At which strain along [0001] under uniaxial stress does the volume per atom of Li9Ge4 (P6_3/mmc) reach 15.9 Å³, within 0.1 Å³? Calculations with PET-MAD-S 1.6 in UPET answer this. Only the settings -2.4, -1.2, 0, +1.2 and +2.4 % are available for runs.

At 0 %, the first run yields 15.6 Å³.

The value so far is too low. It is known that stretching a crystal usually gives it more volume. The next run therefore used +2.4 % and gave 15.9 Å³.

The run at +2.4 % gives 15.9 Å³, close enough to 15.9 Å³. In total, two runs were needed.